Calculations with MACE-MPA-0 in MACE 0.3.16 were run on one candidate at a time to find which of 10 crystals of space group Pmm2 had a Debye temperature of 322.39 K, within 10.00 K.

Values of volume per atom for each candidate, taken from earlier calculations, were as follows.

| candidate | volume per atom (Å³) |
|---|---|
| Fe2Ni2PdPt3 | 13.8 |
| InBSbAs | 22.8 |
| CaCdAsI | 38.4 |
| Ti4TeO7 | 14.1 |
| NiCuAg4Sn2 | 17.5 |
| NiRu3 | 13.2 |
| ZrTaAl12WMo | 15.4 |
| GaIn3SbAs3 | 29.7 |
| NiCu2Ir | 12.4 |
| Mn2FePd4Pt | 14.9 |

In earlier results for crystals of space group Pmm2, a lower Debye temperature was mostly found where the volume per atom was larger. This trend guided the search.

Ti4TeO7 was calculated first and gave 347.63 K. Being too high, the value called for a crystal with a larger volume per atom. Mn2FePd4Pt, at 14.9 Å³, was chosen and gave 329.28 K. This crystal was within the tolerance of the target, and the search ended after two runs.